Searching films that contain aluminium for a chosen band gap

To find which of 16 films that contain aluminium reaches a band gap of 2.021 eV, to within 0.070 eV, the candidates go through PBE calculations in the unnamed plane-wave code one at a time.

Each candidate's mean nearest-neighbour distance has been calculated before. The values are as follows.

| candidate | crystal structure | film | mean nearest-neighbour distance (Å) |
|---|---|---|---|
| AlN(11-20) | P6_3/mmc | 8.3 Å | 1.8914 |
| Al2BiAs(11-20) | P3m1 | 8.6 Å | 2.5352 |
| AlTlAsP(010) | Pm | 10.4 Å | 2.4605 |
| Mn2AlGa(110) | Pmmm | 10.9 Å | 2.6166 |
| AlIn2SbP2(100) | I4mm | 3.7 Å | 2.4567 |
| Al2GaAsP2(010) | Imm2 | 5.9 Å | 2.3796 |
| AlGaIn2N4(11-20) | P3m1 | 6.7 Å | 1.9377 |
| Al9Ir2(001) | P2_1/c | 13.1 Å | 2.5144 |
| AlCu3(110) | Fm-3m | 8.3 Å | 2.4864 |
| AlGa2As2P(11-20) | P3m1 | 10.0 Å | 2.4139 |
| Al6In4Co5Ni5(110) | – | 10 Å, In at the surface | 2.4552 |
| AlP(10-10) | wurtzite | 10.1 Å | 2.3347 |
| Al5Cu5Ag3Pt2(100) | – | 8 Å, Pt at the surface | 2.5547 |
| Al6Cu4Ag2Pt3(001) | – | 13 Å, Ag at the surface | 2.5620 |
| Al2Ga2InAs2P3(010) | Cm | 8.0 Å | 2.3999 |
| Al8SiGeC4(11-20) | – | 7 Å, Ge at the surface | 2.0403 |

Earlier results for films that contain aluminium show that those with a larger mean nearest-neighbour distance mostly have a smaller band gap. This guides the choice of the next candidate.

1. First up is Al2GaAsP2(010), which gives 0.345 eV.
2. The result is too low. Aiming higher, we pick a candidate with a smaller mean nearest-neighbour distance, namely AlN(11-20) with 1.8914 Å, and obtain 1.978 eV.

This is the crystal the search was looking for, found after two runs.